## Matching a wanted lattice parameter b in In2Cu (Amm2) by changing the pressure

I search for the pressure that gives In2Cu (Amm2) a lattice parameter b of 3.004 Å, within 0.001 Å. The runs use PET-OMAD-S in UPET 0.3.1. Keep in mind that the setup allows 0, 0.5, 1, 1.5 and 2 GPa and nothing else.

The first result, at 0 GPa, is 3.016 Å.

The value so far is too high. Since pressure usually shortens the lattice parameters, I move to 0.5 GPa, which gives 3.011 Å.

A straight line through the last two runs reaches the target at about 1.20 GPa. The nearest setting available is 1 GPa, and it gives 3.006 Å.

Since the last step goes the right way without getting there, I try 1.5 GPa, further on, and get 3.001 Å.

Although 3.004 Å falls between the results for the neighbouring settings 1 GPa and 1.5 GPa, neither of them comes within the tolerance, so the search ends without a match. Of the two, 1 GPa comes closest with 3.006 Å, and interpolating linearly between them puts the target near 1.20 GPa.